The search covers 11 point defects in crystals that contain aluminium, and ends when a candidate with a defect formation energy of 2.3 eV, within 0.4 eV, is found. Each PBE calculation is done in VASP 6.6.1.

Earlier calculations give the following outward shift of the neighbours for the candidates:

```
candidate	crystal structure	defect	mean outward shift of neighbours (Å)
Al3Ga3AsP5	Cm	P vacancy (site 2 of 5), cell of 23 atoms	-0.13
Al2Cd	I4/mmm	Cd vacancy, cell of 26 atoms	-0.08
Al2Ga3InP6	P3m1	P vacancy (site 4 of 6), cell of 35 atoms	-0.18
Al2AsP	P-4m2	P-on-As antisite, cell of 32 atoms	-0.07
AlGaInAs3	P3m1	Al-on-In antisite, cell of 24 atoms	-0.14
ScAlN2	P-4m2	Al vacancy, cell of 31 atoms	0.45
Al2SbAs	Cm	As-on-Sb antisite (site 3 of 3), cell of 24 atoms	-0.13
Sc6AlInN8	Pmmm	Sc vacancy (site 1 of 3), cell of 31 atoms	0.15
TaAl6Cu2Mo2	Cm	Al vacancy (next to 6 Al, 2 Cu, 3 Mo and 1 Ta), cell of 32 atoms	-0.06
ScAlGaN3	Imm2	Ga-on-Al antisite, cell of 30 atoms	0.05
AlGaIn2N4	Cm	Al-on-In antisite (site 1 of 2), cell of 32 atoms	-0.19
```

The choice is guided by earlier results for point defects in crystals that contain aluminium: in these, the defect formation energy is mostly higher where the outward shift of the neighbours is larger. The first calculation, for the Al-on-In antisite in AlGaInAs3, gives a defect formation energy of -0.6 eV. Too low, so the Ga-on-Al antisite in ScAlGaN3 is chosen next for its larger outward shift of the neighbours of 0.05 Å. Its result is 2.3 eV. The search is complete after two runs, as this is the crystal sought.